Finding the biaxial strain in the (001) plane that gives CrMoO6 (P2_1/m) a chosen band gap

Using rev-vdW-DF2 in VASP, I searched for the biaxial strain in the (001) plane at which CrMoO6 (P2_1/m) has a band gap of 1.21 eV, with a tolerance of 0.01 eV. In practice, runs were possible at the following settings and no others: -2.25, -1.5, -0.75 and 0 %.

I started at -1.5 %, which gives 1.25 eV. As the value is too high and the right direction is not yet known, the next run was at -0.75 %. It gives 1.28 eV. A linear estimate based on the last two runs gives about -2.50 %. The nearest available setting is -2.25 %, and there the result is 1.21 eV. This is close enough to 1.21 eV to meet the tolerance, and so the search ended.